Using VASP with TPSS, we search for the strain along [100] under uniaxial stress at which MnFeNiPt (Pmmm) has a Fermi velocity of 3.098 ×10⁵ m/s, to within 0.004 ×10⁵ m/s. Structural relaxation was done in a separate step with PBE, ahead of these calculations. Runs can be done at -3, -1.5, 0, +1.5 and +3 %, but not at any setting in between or beyond.

A first calculation at 0 % yields 3.114 ×10⁵ m/s.

The value is above the target, but one run alone cannot tell us which way to move. A second run at −1.5 % gives 3.145 ×10⁵ m/s.

The last step went the wrong way, so the next run is at +1.5 %, on the other side. It gives 3.106 ×10⁵ m/s.

The change helped, just not enough, so we push on to +3 %. The result there is 3.096 ×10⁵ m/s.

That meets the target of 3.098 ×10⁵ m/s. The search is complete after four runs.